# Tuning the pressure of GeS2 (2H-MoS2 type) by biaxial strain in the plane normal to [001]

We search for the biaxial strain in the plane normal to [001] that brings the pressure of GeS2 (2H-MoS2 type) to −1.2 GPa ± 0.4 GPa, using PBE+D3(BJ) in the unnamed code. Runs are restricted to -3.47, -2.8, -2.1, -1.71, -0.84, +1.09 and +3.33 %, with no intermediate settings possible.

At −2.1 %, the first calculation yields 2.6 GPa. Because stretching a crystal lowers the pressure in it, a value that is too high points to −1.71 % as the next setting. That run gives 2.1 GPa. A straight line through the last two runs reaches the target at about +0.86 %. The nearest available setting is +1.09 %, which gives −1.2 GPa. That matches the target of −1.2 GPa within the tolerance, and the search stops here.